We look for the biaxial strain in the (0001) plane that brings the effective hole mass of Mo2Se3S (P3m1) to 0.813 mₑ within 0.010 mₑ, using PBE+D3(BJ) in VASP 6.6.1. Only -1, 0, +1 and +2 % are available as settings for the runs.

The search begins at 0 %, which gives 0.887 mₑ. Since the value is too high and the direction unknown, we add a run at +1 %. It returns 0.816 mₑ. With this run the target 0.813 mₑ is met within the tolerance. The search is complete after two runs.